Target for LaPd3B (Pm-3m): a mean nearest-neighbour distance of 2.3140 Å, within 0.0040 Å. I vary the pressure and calculate each setting with PBE in SIESTA. Runs are possible at 0, 4, 8 and 16 GPa only, so I have to work with those points.

I start at 0 GPa, which gives 2.3925 Å. Pressure usually brings the atoms closer together. With the current value too high, that points me to 8 GPa, and the run there gives 2.3478 Å. Drawing a straight line through the last two results, I expect the target near 14.0 GPa. I run the closest setting, 16 GPa, and get 2.3127 Å. That is within the tolerance, so I stop here after three runs.